## Screening of crystals of space group Cm that contain oxygen for a target Debye temperature

Among 13 crystals of space group Cm that contain oxygen, a crystal with a Debye temperature of 654.28 K within 9.00 K is sought. The Debye temperature is calculated for one candidate at a time, with SevenNet-l3i5 in SevenNet.

The mean atomic mass is already known for each candidate and is listed below.

| candidate | mean atomic mass (u) |
|---|---|
| LaTi2SbO6 | 45.2 |
| Zn2GaIn3O8 | 48.1 |
| ScAlO3 | 24.0 |
| Sc2SiGeO7 | 27.5 |
| La2SiGeO7 | 44.6 |
| Al3BiO6 | 38.6 |
| HfIn2SiO7 | 49.8 |
| ZrSnPb2O6 | 72.0 |
| MgHfO3 | 50.2 |
| SnSiO3 | 39.0 |
| Y2SiGeO7 | 35.5 |
| Zn2CdNiO4 | 45.7 |
| Mg2Ti3SnO10 | 29.4 |

The choice is guided by earlier results for crystals of space group Cm that contain oxygen, in which a higher mean atomic mass mostly came with a lower Debye temperature. The Debye temperature of La2SiGeO7, taken first, comes out as 356.32 K. With the result too low, ScAlO3 is calculated next, as its mean atomic mass of 24.0 u is lower. The value obtained is 648.05 K. The target of 654.28 K is met, so this is the crystal that was looked for.